Using BLYP in SIESTA, we calculate the density of 13 crystals of four elements one after the other until one of them comes within 0.300 g/cm³ of 5.832 g/cm³. Each candidate's mean atomic mass is already available and is shown in the table.

```
candidate,mean atomic mass (u)
Ca2TaBiO6 (P4/mmm),57
SrLa4PbO8 (Amm2),70
Ta4NbVN6 (P3),79
Sr2HfNbO6 (P4/mmm),54
ScTaPd2Pb2 (R3m),142
BaCaTi2O6 (P4/mmm),37
Mn2CdSnO6 (R3),44
Ca2LaNbO6 (P4/mmm),41
SrHfSi3O9 (P-6c2),35
BaHfSi3O9 (P-6c2),39
FeCoNiPt (Pmmm),92
Sr2ZrNbO6 (P4/mmm),46
Sr2TiNbO6 (P4/mmm),41
```

For crystals of four elements, earlier calculations show that the density is mostly higher where the mean atomic mass is higher. We made use of this trend when choosing candidates.

We start with Sr2ZrNbO6, which gives 5.238 g/cm³.

The last result falls short, so we go to Ca2TaBiO6, where the mean atomic mass is higher (57 u). The calculation gives 5.936 g/cm³.

This crystal is the one the search was after. Finding it took two runs in total.